Target: a lattice parameter a of 7.1985 Å for AlIn4As5 (Cm), within 0.0200 Å. Setting varied: share of In replaced by Ga. Method: PBE in VASP. Keep in mind that the calculations are available at 0, 37.5, 62.5, 87.5 and 100 % and at no other settings.

A first calculation at 87.5 % returns 7.0817 Å. The value is below the target. With only one point we cannot tell the direction, so we try 37.5 %, which gives 7.3191 Å.

A straight line through the last two runs reaches the target at about 63 %. The nearest available setting is 62.5 %, which gives 7.2083 Å. That meets the target within the tolerance, which ends the search after three runs.

The following table gives each run in turn, in the same order as they were made.

| share replaced (%) | a (Å) |
|---|---|
| 87.5 | 7.0817 |
| 37.5 | 7.3191 |
| 62.5 | 7.2083 |